Search among 9 crystals that contain selenium for a density of 4.882 g/cm³, tolerance 0.070 g/cm³. Method: MACE-MPA-0 in MACE, one candidate per run. The table lists the known mean atomic mass of each candidate.

```
candidate           mean atomic mass (u)
Cd2SeS (R3m)                          84
ScInTe2Se (P2/m)                      99
Al2CdSe4 (spinel)                     69
Tl3AsSe2S (Cm)                       125
BaPSe3 (P2_1/c)                       81
InBi3Se2O4 (Amm2)                     96
AlGaIn2Se6 (P-6m2)                    80
Zn2Hg2TeSeS2 (Pm)                    100
Al2Au2SeS3 (C2)                       78
```

Earlier results for crystals that contain selenium show that a higher mean atomic mass mostly goes with a higher density. This guides the choice.

1. Start: InBi3Se2O4, with a density of 8.644 g/cm³.
2. The result is above target. We move to a lower mean atomic mass and pick Al2CdSe4 (69 u). Result: 4.897 g/cm³.

This is the crystal in question, and the search is done.